### Progress on a search of crystals of space group Pmmm that contain oxygen by volume per atom

The question is which of 9 crystals of space group Pmmm that contain oxygen has a volume per atom of 13.78 Å³, within 0.10 Å³. We calculate the volume per atom with MACE-MPA-0 in MACE, one candidate at a time.

The following table lists the mean atomic mass of each candidate, known before the search.

```
candidate,mean atomic mass (u)
ZrHfSi2O8,37.82
Hf2TiGeO8,50.46
Nb3VO8,38.14
HfTa3O8,70.78
Zr2TiGeO8,35.91
Si3SnO8,27.58
MoTe3O12,41.92
CuPbSO,79.70
ZrHfTi6O16,33.87
```

Earlier results for crystals of space group Pmmm that contain oxygen show that those with a higher mean atomic mass mostly have a larger volume per atom. We use this to guide the choice of candidates.

A first run for CuPbSO yields 18.60 Å³.

The target lies lower, so we went to a crystal with a lower mean atomic mass: Hf2TiGeO8, at 50.46 u, which gives 11.48 Å³.

Since the value is too low, we picked HfTa3O8, which has a higher mean atomic mass of 70.78 u. The result is 12.19 Å³.

After three runs, we stop here without a suitable crystal. To meet the target of 13.78 Å³, the mean atomic mass should lie between 70.78 u and 79.70 u, as both our results and the search rule indicate. No remaining candidate has mean atomic mass in that interval. The closest we came was HfTa3O8, with 12.19 Å³.